**Setting the volume per atom of Al2CuIr (P4/mmm) through the choice of pressure**

We look for the pressure that brings the volume per atom of Al2CuIr (P4/mmm) to 12.842 Å³, to within 0.030 Å³, with LAK calculations run in VASP 6.6.1. No setting other than 0, 2, 4 and 8 GPa can be run.

The run at 2 GPa comes first and returns 13.256 Å³. The current result is too high. Because pressure lowers the volume per atom, the step goes to 4 GPa. It gives 13.110 Å³. A linear estimate based on the last two runs gives about 7.7 GPa. The closest setting available is 8 GPa, with 12.842 Å³. That meets the target 12.842 Å³ within the tolerance. Search complete after three runs.